We search 17 crystals of four elements for a maximum zone-centre phonon frequency without LO shift of 336 cm⁻¹, within 8 cm⁻¹, calculating one candidate at a time with Stillinger-Weber in LAMMPS 22 Jul 2025.

The table lists the bulk modulus of every candidate, taken from earlier calculations.

```
candidate	bulk modulus (GPa)
Cd4Hg2Se5S (P3m1)	54.1
Zn2Cd4TeS5 (P3m1)	73.1
Zn4Hg4Se3S5 (Cm)	68.9
Zn2Cd3HgTe6 (Cm)	46.2
Zn3Hg2Se4S (R3m)	64.4
CdHg4Te4Se (I-4)	44.0
Cd3TeSeS (P3m1)	50.0
Cd2HgSeS2 (Cm)	59.9
Hg4TeSe2S (P3m1)	50.9
CdHg2SeS2 (Cmc2_1)	61.5
ZnCdHg4Te6 (Cm)	44.1
Zn3Hg3Te5S (P3m1)	48.4
Zn6Cd2SeS7 (P3m1)	82.1
Zn3Hg3Se2S4 (P3m1)	74.3
ZnCd2Hg2S5 (Imm2)	68.8
Zn2CdHg2Te5 (Imm2)	46.5
Zn6CdTe5Se2 (R3m)	59.7
```

The choice follows a trend seen in earlier results for crystals of four elements. Those with a higher bulk modulus mostly have a higher maximum zone-centre phonon frequency without LO shift.

The first candidate is Zn4Hg4Se3S5. It gives 428 cm⁻¹.

Too high. A lower bulk modulus should help, so we try Cd4Hg2Se5S (54.1 GPa) and get 340 cm⁻¹.

This is the crystal we are looking for, so the search stops here.